Problem: which of the 11 crystals that contain aluminium has a Debye temperature of 351 K, to within 10 K? The Debye temperature is calculated with SevenNet-l3i5 in SevenNet, one candidate at a time.

From earlier calculations, the mean nearest-neighbour distances of the candidates are as follows.

| candidate | structure | mean nearest-neighbour distance (Å) |
|---|---|---|
| Al2Co2Pt | I4/mmm | 2.47 |
| AlIn2Cu3O6 | P-3m1 | 1.92 |
| Al2GaIn5P8 | Fmm2 | 2.46 |
| Al3Ga3PN5 | P1 | 1.96 |
| Al3NiPtRu | P4mm | 2.56 |
| Sr2NbAlO6 | Fm-3m | 2.11 |
| AlTlSb2 | P-4m2 | 2.77 |
| Sc2AlIn3N6 | Pm | 2.22 |
| Sc2AlGa3N6 | C2/m | 2.10 |
| AlGaIn2O6 | R3 | 1.98 |
| Al2CoNi | Cm | 2.45 |

Earlier results suggest that, for crystals that contain aluminium, a larger mean nearest-neighbour distance usually comes with a lower Debye temperature, so we choose accordingly. The first candidate is Al3NiPtRu. Its Debye temperature comes out at 298 K. Too low. We therefore take Al2GaIn5P8, whose mean nearest-neighbour distance is smaller (2.46 Å), and obtain 350 K. The result agrees with the target of 351 K within the tolerance, so this is the crystal sought.